This search looked for the biaxial strain in the (010) plane that brought the mean nearest-neighbour distance of GaAlAs2 (C222) to 2.512 Å, with a tolerance of 0.002 Å, using PBE in VASP. The set of settings at which runs could be made was restricted to -1.5, 0, +1.5 and +3 %.

A first calculation was made at 0 %. The result was 2.483 Å. At this point the result was too low. It is known that stretching a crystal usually moves its atoms apart. The search therefore moved to +3 %, which gave 2.511 Å. The tolerance was met at this point, and the search ended.